# Locating a crystal of a given formation energy among crystals of space group P-3m1

Among 11 crystals of space group P-3m1, we look for a formation energy of −3.31 eV/atom, within 0.10 eV/atom, and run PBE in VASP on one candidate at a time. The known mean atomic mass of all candidates appears in the table below.

```
candidate  mean atomic mass (u)
NaLiGe4O6                    35
Cu2GeSnO4                    48
CoRu                         80
SrZn2Sb2                     92
TaWC2                        97
GaMo4P2C                     66
Y2O3                         45
LaScO3                       46
Ni3PtSi2                     71
TaRuN2                       78
Au3Bi2                      202
```

The choice follows a trend in earlier results for crystals of space group P-3m1: a higher mean atomic mass usually comes with a higher formation energy.

Y2O3 comes first and gives −3.54 eV/atom.

Since the value lies below the target, we choose a higher mean atomic mass and calculate LaScO3 (46 u), which gives −3.32 eV/atom.

That matches the target of −3.31 eV/atom, and the search stops after two runs.